Screening point defects in crystals that contain sulfur for a target change in volume per atom

The search looked for a change in volume per atom of 1.12 %, within 0.10 %, among 15 point defects in crystals that contain sulfur. Each candidate was calculated in turn in VASP 6.6.1 at the r2SCAN+D3(BJ) level.

The following table lists the distance to the site's neighbours of every candidate, as obtained in earlier calculations.

| candidate | crystal structure | defect | mean distance to neighbours (Å) |
|---|---|---|---|
| TaS2 | P6_3/mmc | I-doped, cell of 24 atoms | 2.850 |
| W2SeS3 | P3m1 | Cl-doped, cell of 24 atoms | 2.518 |
| NbReW2S8 | Pmm2 | Mo-doped, cell of 24 atoms | 2.412 |
| NbSnS4 | P-3m1 | Ga-doped, cell of 24 atoms | 2.448 |
| GaIn2SeS3 | P3m1 | Sb-doped, cell of 28 atoms | 2.758 |
| ZrHfSe2S2 | P-3m1 | Cl-doped, cell of 24 atoms | 2.649 |
| Pt3TeSe4S | Cm | Br-doped, cell of 27 atoms | 2.705 |
| MoS2 | R3m | Ta-doped, cell of 36 atoms | 2.436 |
| W2Mo2Se3S5 | P3m1 | Br-doped, cell of 36 atoms | 2.639 |
| Ga3InS4 | P3m1 | Cl-doped, cell of 32 atoms | 2.727 |
| ZrTiSeS3 | P3m1 | Bi-doped, cell of 24 atoms | 3.083 |
| TiMoS4 | P-6m2 | Se-doped, cell of 24 atoms | 2.536 |
| Sb2AsS2 | C2/m | Ge-doped, cell of 30 atoms | 2.602 |
| BiSBr | Pnma | Cl-doped, cell of 24 atoms | 2.896 |
| Mo2TeSe2S | P3m1 | P-doped, cell of 36 atoms | 2.432 |

Earlier results for point defects in crystals that contain sulfur showed that those with a larger distance to the site's neighbours mostly had a larger change in volume per atom, and this guided the choice of candidates. First, I-doped TaS2 was taken, giving a change in volume per atom of 3.83 %. To bring the value down, Cl-doped W2SeS3 was calculated next, its distance to the site's neighbours being 2.518 Å and thus smaller. The result was -0.72 %. A straight line through the last two results put the target at a distance to the site's neighbours of about 2.652 Å. Of the remaining candidates, Cl-doped ZrHfSe2S2 came nearest, at 2.649 Å, and it gave -1.15 %. Cl-doped ZrHfSe2S2 went against the expected trend, moving away from the target, which showed that more than the distance to the site's neighbours mattered. Since the value fell short of the target, the next candidate was Sb-doped GaIn2SeS3, with a larger distance to the site's neighbours of 2.758 Å. Its result was 1.05 %. With this result the crystal sought was found, and no further candidates were calculated.